The question is at which pressure the volume per atom of Ag (fcc) reaches 16.451 Å³, within 0.040 Å³. We answer it with EAM calculations in LAMMPS. For this question, the choice is limited to 0, 1.5, 3, 4.5 and 6 GPa, since those are the only settings at which runs are possible.

A first calculation at 0 GPa returns 17.103 Å³. At this point the result is too high. It is known that pressure lowers the volume per atom. Following that, the next run uses 3 GPa, and the value there is 16.648 Å³. The last two runs suggest, by a straight line, a setting of about 4.3 GPa. At 4.5 GPa, the closest available, the result is 16.443 Å³. This is acceptably close to the target of 16.451 Å³, so the search is complete.